I search for the biaxial strain in the (001) plane that brings the in-plane stress of Ni2Pt2Si3Ge (P4mm) to 2.3 GPa ± 0.5 GPa, calculating with PBE in the unnamed plane-wave code. Runs are available at -2, -1, +1 and +2 % and at no other settings.

Starting at -2 %, I get -4.8 GPa. Result so far: too low. It is known that more stretching needs more tensile stress, which points to +1 %. That run gives 2.4 GPa. The value is close enough to 2.3 GPa, so I end the search after two runs.